Calculations with HSE06@PBE in GPAW 26.7.0 are used to determine the number of layers at which MoSeS (P-3m1) has a band gap of 1.206 eV, to within 0.020 eV. The crystal structures entering these calculations had been relaxed with PBE+D3(BJ) in a prior step. Calculations are available only at the following settings: 1, 2, 3 and 4 layers.

Starting at 4 layers, the result is 1.161 eV.

With the extreme setting already giving too low a value, the search can only proceed in one direction. The next run therefore uses 3 layers, and the value it gives is 1.218 eV.

This meets the target of 1.206 eV within the tolerance, which concludes the search after two runs.